For ZrHfTiN3 (P3m1), the question is which biaxial strain in the (0001) plane brings the density to 8.852 g/cm³, within 0.008 g/cm³. Runs with PET-OMat-S in UPET settle it. Only a discrete set of settings can be examined here, namely -0.5, 0, +0.5 and +1 %.

The search starts at −0.5 %, where the calculation gives 8.957 g/cm³.

It helps here to recall that stretching a crystal usually lowers its density. The value obtained so far is too high, so the next run uses 0 %, on the side this indicates, and yields 8.904 g/cm³.

A linear estimate from the last two runs places the target near +0.49 %. We take the nearest available setting, +0.5 %, and obtain 8.852 g/cm³.

This is close enough to the target, and no further run is needed.